The question addressed here was at which biaxial strain in the (0001) plane the strain normal to the plane of Ta2NbO6 (P-3m1) would equal -3.36 % to within 0.40 %. It was answered with PBE calculations in GPAW 26.7.0. The grid of settings comprised -2.4, -1.2, +1.2 and +2.4 % only.

A first calculation was made at +1.2 % and gave -1.62 %.

The result was too high. It is known that a crystal that is stretched in a plane usually gets thinner across it. The search therefore moved to +2.4 %, and this run gave -3.14 %. The value was within the tolerance, and the search was complete after two runs.